A scan over the strain along [11-20] under uniaxial stress to reach a wanted volume per atom for In2Te3 (R-3m)

Our aim is a volume per atom of 32.19 Å³ for In2Te3 (R-3m), within 0.01 Å³. The setting to vary is the strain along [11-20] under uniaxial stress, and each run is an rVV10 calculation in the unnamed code. Runs can be done at 0, +0.75, +1.5 and +2.25 %, but not at any setting in between or beyond.

A first calculation at +0.75 % yields 32.28 Å³.

The value we have is too high, and we know that stretching a crystal usually gives it more volume. That points us to 0 %. This run gives 32.20 Å³. That falls close enough to 32.19 Å³, and the search is done.